I wanted to find the biaxial strain in the (001) plane at which the mean nearest-neighbour distance of Si (diamond) reaches 2.378 Å, within 0.001 Å, using PBE calculations in VASP 6.6.1. The available settings are limited to -1, 0, +1 and +2 %, and I have no runs at any other value.

At -1 %, the first result was 2.358 Å. At this point the result is too low. I know that stretching a crystal usually moves its atoms apart, so the next setting to try is +1 %. It gave 2.378 Å. The result lies within the tolerance of the target, so no further runs are needed.